Which of 8 sheets that contain arsenic has an electron affinity of 1.5 eV, within 0.1 eV? We calculate the electron affinity for one candidate at a time with HSE06@PBE in GPAW. The geometries used here come from earlier relaxations with PBEsol. The following table gives the band gap of the candidates, taken from earlier calculations.

\begin{tabular}{lr}
\hline
candidate & band gap (eV) \\
\hline
BAs & 1.18 \\
As4Se5S & 1.26 \\
AlBAs2 & 2.20 \\
In2SbAsTe3Se3 & 0.87 \\
As4SeS5 & 2.66 \\
As2O3 & 5.46 \\
As2Se2S & 2.26 \\
BiAsS3 & 1.98 \\
\hline
\end{tabular}

Earlier results for sheets that contain arsenic show that those with a larger band gap mostly have a smaller electron affinity. This guides the choice of the next candidate.

For As4SeS5, the first candidate, the calculation gives 3.4 eV.

Since the value is above the target, the next choice is As2O3, whose band gap is larger at 5.46 eV. The result is 1.5 eV.

This is the crystal the search was looking for.